The goal is to find, among 13 crystals of three elements, one with a minimum direct gap of 4.111 eV ± 0.100 eV. Each candidate is calculated with LDA in GPAW 26.7.0. Structures come from an earlier relaxation with rev-vdW-DF2. The mean atomic mass is available for each candidate beforehand:

```
candidate          mean atomic mass (u)
GeSn3O4 (I4mm)                       62
W4Se7S (P3m1)                       110
ZnPbTe2 (P-6m2)                     132
PtSnS4 (P3m1)                        74
MgPbF4 (Pmn2_1)                      51
MgGeO2 (C2/m)                        32
MgSnF4 (Pmn2_1)                      37
MgPb3O4 (I4mm)                       89
HfSnS4 (P-3m1)                       71
GeSn3O4 (P2_1)                       62
Pb2Bi2Se5 (P-3m1)                   136
Sn2PbO3 (P4/nmm)                     82
MgGeF4 (Pmn2_1)                      29
```

Earlier results for crystals of three elements show that those with a higher mean atomic mass mostly have a smaller minimum direct gap. This guides the choice of the next candidate.

The search begins with Pb2Bi2Se5, whose minimum direct gap is 0.337 eV. Below the target, so the search turns to a lower mean atomic mass. MgSnF4, at 37 u, yields 3.750 eV. That is too low, so a crystal with a lower mean atomic mass comes next: MgGeF4, with a mean atomic mass of 29 u. It gives 4.119 eV. This crystal meets the target of 4.111 eV within tolerance, so the search stops.